Calculations with SevenNet-0 in SevenNet are used to find the biaxial strain in the (0001) plane that gives Fe2Co2Ni (R3m) a density of 9.56 g/cm³, with a tolerance of 0.05 g/cm³. Runs are available at -4.5, -3, -1.5 and 0 % and at no intermediate or further settings.

A first run at 0 % results in 8.52 g/cm³. So far the result is too low. From physics, stretching a crystal usually lowers its density. Accordingly, -1.5 % was run next, and it gave 8.78 g/cm³.

The change was in the right direction but too small. Going further, to -3 %, gives 9.33 g/cm³. The last step did not go far enough, although the direction was correct. The run at -4.5 % gives 9.56 g/cm³. The result is within the tolerance, which ends the search. In total, four runs were needed.

For reference, the runs described above are collected in the table below in the order in which they were made.

```json
[
  {"strain (%)": 0, "density (g/cm³)": 8.52},
  {"strain (%)": -1.5, "density (g/cm³)": 8.78},
  {"strain (%)": -3, "density (g/cm³)": 9.33},
  {"strain (%)": -4.5, "density (g/cm³)": 9.56}
]
```